Calculations with PBEsol in Quantum ESPRESSO 7.5 determine the biaxial strain in the (0001) plane at which W3Mo5N8 (P-3m1) has a density of 12.38 g/cm³, to within 0.03 g/cm³. Runs are available only at -3, -2, -1 and 0 %.

At 0 % the result is 12.01 g/cm³. The value is too low. Since stretching a crystal usually lowers its density, the next setting is −1 %, which gives 12.19 g/cm³. The last two runs, joined by a straight line, put the target near −2.1 %. The run at −2 %, the closest setting available, gives 12.37 g/cm³. This is within tolerance. The search ends.